At which pressure does the density of Si3GeC4 (R3m) come to 4.067 g/cm³, within a tolerance of 0.020 g/cm³? This is established through calculations with PBEsol using CP2K. Only the settings 0, 5, 10, 15 and 20 GPa are accessible to calculation.

The starting point is 20 GPa, which gives 4.261 g/cm³.

The result so far is too high. The relation that pressure raises the density determines the side on which the search continues, and the calculation at 10 GPa yields 4.071 g/cm³.

The value falls within the accepted tolerance, which brings the search to an end after two runs.